Runs with rVV10 in the unnamed code are to find the pressure at which the lattice parameter b of AlBN2 (Pmm2) is 6.2677 Å, within 0.0300 Å. Choice of setting is restricted to 0, 1.5, 3, 4.5 and 6 GPa.

Beginning at 0 GPa: 6.5204 Å.
Pressure usually shortens the lattice parameters. With the value too high, this points to 3 GPa, which gives 6.0877 Å.
A straight line through the last two results points to about 1.8 GPa. 1.5 GPa is the nearest setting and gives 6.2706 Å.
This is within tolerance, and the search ends after three runs.